We look for the pressure that brings the maximum zone-centre phonon frequency without LO shift of InSe (P6_3/mmc) to 234.0 cm⁻¹. A deviation of 0.5 cm⁻¹ is allowed. The method is PBE+D3(BJ), in GPAW. We can run the calculation at 0, 0.5, 1, 1.5 and 2 GPa only.

We begin at 0 GPa and get 225.1 cm⁻¹.

Run one used an end setting and came out too low. That leaves settings on one side only. Next is 0.5 GPa, which gives 227.8 cm⁻¹.

A linear estimate from the last two runs gives about 1.65 GPa. The closest setting we can use is 1.5 GPa. The result is 232.7 cm⁻¹.

A straight line through the last two runs reaches the target at about 1.77 GPa. The nearest available setting is 2 GPa. It gives 235.0 cm⁻¹.

No available setting hits 234.0 cm⁻¹. It lies between the results for 1.5 GPa and 2 GPa, and both are outside the tolerance. The best is 2 GPa, with 235.0 cm⁻¹. A straight line between the two results gives about 1.78 GPa.